**Target ionisation energy within films that contain gallium: candidate search**

The search covers 8 films that contain gallium, with a target ionisation energy of 5.256 eV and a tolerance of 0.040 eV. Calculations are made with PBE in GPAW 26.7.0, one candidate at a time.

The table below lists the mean nearest-neighbour distance of every candidate, as obtained in earlier calculations.

```
candidate        crystal structure    film  mean nearest-neighbour distance (Å)
LiGaTe2(110)                 I-42d   9.1 Å                                2.633
LiGaSe2(11-20)                 R3m   6.1 Å                                2.381
AlGaS3(100)                   C2/m  22.7 Å                                2.331
Ga3AlAs4(11-20)               P3m1   4.1 Å                                2.433
Al2GaSbAs2(100)              I-4m2   8.4 Å                                2.510
GaAlP2(11-20)                 P3m1   5.8 Å                                2.356
Ga2SbAs(11-20)                 R3m   8.5 Å                                2.534
GaAgSe2(110)                 I-42d   6.4 Å                                2.450
```

Earlier results for films that contain gallium show that those with a larger mean nearest-neighbour distance mostly have a lower ionisation energy. This is used to guide the choice of candidates.

AlGaS3(100) is calculated first, giving 6.036 eV. Too high. A larger mean nearest-neighbour distance is chosen next, that of Ga2SbAs(11-20) (2.534 Å), which yields 4.745 eV. A straight line through the last two results puts the target at a mean nearest-neighbour distance of about 2.454 Å. GaAgSe2(110) comes nearest among those left (2.450 Å) and gives 5.734 eV. A linear estimate from the last two results places the target near a mean nearest-neighbour distance of 2.491 Å. The closest remaining candidate, Al2GaSbAs2(100) at 2.510 Å, yields 4.907 eV. The search is recorded as unsuccessful after four runs. The mean nearest-neighbour distance of the wanted crystal should lie between 2.450 Å and 2.510 Å, as inferred from the results and the rule that guided the search. Among the untried candidates, none has a mean nearest-neighbour distance in that range. Of the computed crystals, Al2GaSbAs2(100) came closest, at 4.907 eV.